### Elastic constant C33 of crystals of space group R-3m that contain oxygen: search for a target value

To find which of 11 crystals of space group R-3m that contain oxygen has an elastic constant C33 of 73.1 GPa within 10.0 GPa, candidates are calculated singly with MACE-MPA-0 in MACE. Below is the formation energy of each candidate, taken from earlier calculations.

```
candidate   formation energy (eV/atom)
NaLi7O4                          −1.53
Mg3ZnSn2O8                       −2.18
CuScO2                           −2.51
Li7AgO4                          −1.45
RbKCu2O3                         −0.90
LaZnPO                           −1.98
Nb2BO                            −1.16
CsPd2O3                          −0.89
LiTiO2                           −2.74
Zn2AlGa3O8                       −2.14
LiAg7O4                          −0.38
```

The choice among crystals of space group R-3m that contain oxygen is guided by earlier results. Within crystals of space group R-3m that contain oxygen, a higher formation energy mostly comes with a lower elastic constant C33.

First, LiTiO2 is calculated: 187.9 GPa.

Since the value is above the target, LaZnPO is chosen for its higher formation energy of −1.98 eV/atom. Its result is 203.8 GPa.

LaZnPO goes against the rule of thumb and moves away from the target. Other factors than the formation energy play a part, and the search goes on. Since the value is above the target, Nb2BO is chosen for its higher formation energy of −1.16 eV/atom. Its result is 346.6 GPa.

With Nb2BO, the result moves the wrong way despite the rule of thumb, so the formation energy does not explain everything. The search proceeds. With the value too high, the next candidate is CsPd2O3, with a higher formation energy (−0.89 eV/atom). It yields 79.7 GPa.

This crystal meets the target of 73.1 GPa, so the search stops here.